Matching a required effective electron mass within a set of crystals of space group R-3m

Using LDA in Quantum ESPRESSO, calculate the effective electron mass of 10 crystals of space group R-3m one by one until one comes to 0.156 mₑ within 0.020 mₑ.

Earlier calculations already give the minimum direct gap of every candidate. Listed below.

\begin{tabular}{lr}
\hline
candidate & minimum direct gap (eV) \\
\hline
KYS2 & 2.7 \\
Na2CdSe2O6 & 4.0 \\
KLaS2 & 2.6 \\
YAlN2 & 2.0 \\
YGaN2 & 2.2 \\
NaICl2 & 2.2 \\
KYO2 & 4.1 \\
NaInS2 & 1.9 \\
LiSbTe2 & 0.7 \\
YInN2 & 2.2 \\
\hline
\end{tabular}

Within crystals of space group R-3m, earlier results suggest that a larger minimum direct gap mostly means a larger effective electron mass. Candidates picked with that in mind. Started with KYS2. Its effective electron mass comes out at 0.505 mₑ. Going to a smaller minimum direct gap because the value is too high: LiSbTe2, minimum direct gap 0.7 eV, result 0.148 mₑ. This crystal meets the target of 0.156 mₑ. Search ended after two runs.